It is to be found which of 14 crystals of space group I-4 reaches a band gap of 3.1 eV to within 0.1 eV. For this, HSE06 calculations in VASP are run on one candidate at a time. Before the values were calculated, the structures were relaxed with r2SCAN. The table below lists the known mean atomic mass of each candidate.

```
candidate,mean atomic mass (u)
CaCu2GeTe4,93.77
Tl2CuAgTe4,136.32
ScAlCuAgS4,46.45
Al2CdSe4,68.89
ZnCu2SiS4,43.60
Al4GaAs5,55.23
MgCu2SnS4,49.79
ZrZnCu2Se4,74.95
Cd5Te4Se,115.14
Cu2HgGeTe4,113.84
InTlAg2S4,82.90
BeCd4Se5,85.35
LiGaSiSe4,60.09
ZnBeSn2As4,76.44
```

Earlier results for crystals of space group I-4 show that those with a higher mean atomic mass mostly have a smaller band gap. This trend is used to guide the choice of candidates.

A first calculation was made for Cd5Te4Se, giving 1.4 eV.

The value is too low. The search moves to a lower mean atomic mass. For Al2CdSe4, with 68.89 u, the result is 3.1 eV.

This is the crystal that was looked for, and no further candidates are examined. In total, two runs were required.